Find the biaxial strain in the (100) plane for which the minimum direct gap of SiGeSnN4 (Pm) is 3.029 eV, to within 0.008 eV. The minimum direct gap comes from HSE06@PBE calculations in GPAW. The geometries come from an earlier relaxation with PBEsol, not from the method used for the values. The available settings are -3.6, -2.4, -1.2 and 0 %. There are no runs at any other setting.

We start at 0 %. That gives 3.101 eV.

We started at one end of the settings and landed too high. So the search continues on the only side left, with -2.4 %, giving 3.025 eV.

Inside the tolerance. The search finishes after two runs.